# Finding the strain along [001] under uniaxial stress that gives Ca4Bi2O (I4/mmm) its desired band gap

Calculations with PBEsol, performed in VASP 6.6.1, are used to locate the strain along [001] under uniaxial stress at which Ca4Bi2O (I4/mmm) has a band gap of 0.756 eV, within 0.009 eV. Calculations are available only at the following settings: -3, -1.5, 0, +1.5 and +3 %.

A first calculation at 0 % yields 0.730 eV. Because the value is below the target and its trend is not yet known, the next run is placed at −1.5 %. It gives 0.672 eV. The change was in the wrong direction, and the next calculation is placed on the other side, at +3 %. The result is 0.775 eV. The two latest results, joined by a straight line, suggest about +2.2 %. At +1.5 %, the closest available value, the calculation gives 0.752 eV. This meets the target within the tolerance, and four runs were needed in all.